At which biaxial strain in the (001) plane does the mean nearest-neighbour distance of CaMgAsI (Pmm2) reach 2.726 Å, within 0.001 Å? Calculations with PBE+D3 in VASP answer this. The available settings are 0, +0.5, +1 and +1.5 %, and no other values can be run.

The first run, at 0 %, gives 2.719 Å.

The value so far is too low. Since stretching a crystal usually moves its atoms apart, the next setting to try is +0.5 %, which gives 2.723 Å.

The linear estimate from the last two runs is about +0.88 %. The closest setting we can use is +1 %, and there the result is 2.726 Å.

Since this value lies within the tolerance, no further run is needed.